The band gap of Cu2O (Pn-3m) should reach 0.57 eV, within 0.01 eV. The thickness of a film with (111) faces needed for this is found by PBEsol calculations in GPAW. Calculations are available only at 4.9, 7.3, 9.8 and 12.2 Å.

The run at 12.2 Å comes first and gives 0.51 eV.

With the value of the first run too low at the extreme setting, the search can proceed in one direction only. It continues with 7.3 Å, giving 0.61 eV.

The results at 7.3 Å and 12.2 Å bracket the target. A run at 9.8 Å, between them, gives 0.57 eV.

The result is within tolerance, which ends the search after three runs.

The runs described above are collected below in the order performed.

```
thickness (Å)  band gap (eV)
12.2                    0.51
7.3                     0.61
9.8                     0.57
```